A wanted mean nearest-neighbour distance within a set of crystals that contain silver

The task is to find, among 11 crystals that contain silver, one whose mean nearest-neighbour distance is 2.87 Å to within 0.03 Å. Each candidate is calculated in turn with rMS-RPBEl in VASP. The mean atomic mass of all candidates is known beforehand and is given in the table.

```
candidate            mean atomic mass (u)
InAgO2 (R-3m)                        63.7
Al2Ag2Se3S (C2)                      67.3
Ag3Pd (Cu3Au type)                  107.5
TiAlAg2 (P4/mmm)                     72.6
NbCo2Ag (Pm-3m)                      79.7
CuAg2 (I4/mcm)                       93.1
Ag3Pt (Cu3Au type)                  129.7
Al3AgAs2Se2 (P-4m2)                  62.1
LiAgB2S4 (I-4)                       33.1
Al2Ag2SeS3 (C2)                      55.6
NbCo2Ag (Heusler)                    79.7
```

The search is guided by a trend seen in earlier results for crystals that contain silver, where a higher mean atomic mass mostly goes with a larger mean nearest-neighbour distance.

We begin with LiAgB2S4, which gives 2.09 Å. The result is below the target, so the next candidate should have a higher mean atomic mass. We take Ag3Pd, whose mean atomic mass is 107.5 u, and get 2.86 Å. This result agrees with 2.87 Å within the tolerance, and the search ends with this crystal after two runs.